Among 14 films that contain arsenic, one is sought whose electron affinity is 4.0 eV within 0.1 eV. Calculations with LDA in SIESTA are run on one candidate after another. The crystal structures were relaxed beforehand with PBE.

Earlier calculations give the band gap for each candidate:

\begin{tabular}{lrrr}
\hline
candidate & crystal structure & film & band gap (eV) \\
\hline
AlGa2In2As5(11-20) & R3m & 4.2 Å & 1.6 \\
Al5As2P3(11-20) & R3m & 7.9 Å & 1.2 \\
Ga5As4P(11-20) & R3m & 6.0 Å & 0.4 \\
GaAlAs2(100) & P-4m2 & 18.3 Å & 0.9 \\
Y4CdAs4S(11-20) & R3m & 6.8 Å & 0.7 \\
In4AsP2N(11-20) & R3m & 10.2 Å & 0.4 \\
Al2Ga3As5(100) & Imm2 & 6.1 Å & 0.3 \\
AlGaInAs3(010) & Imm2 & 8.3 Å & 1.1 \\
Ga2In3AsP4(11-20) & R3m & 4.1 Å & 1.8 \\
K4BeAsP(11-20) & R3m & 14.2 Å & 0.4 \\
Al5AsP4(100) & I-4 & 17.6 Å & 0.5 \\
AlGa2SbAs2(010) & Cm & 4.2 Å & 1.5 \\
Ga2AsP(11-20) & R3m & 4.0 Å & 1.8 \\
CdAs(001) & Pbca & 8.2 Å & 0.7 \\
\hline
\end{tabular}

The choice is guided by earlier results for films that contain arsenic. There, crystals with a larger band gap mostly had a smaller electron affinity. Candidate one is GaAlAs2(100), which gives 4.3 eV. The last result sits above the target. Next comes AlGaInAs3(010), with its larger band gap of 1.1 eV, and it gives 4.1 eV. That fits the target of 4.0 eV. The crystal is found after two runs.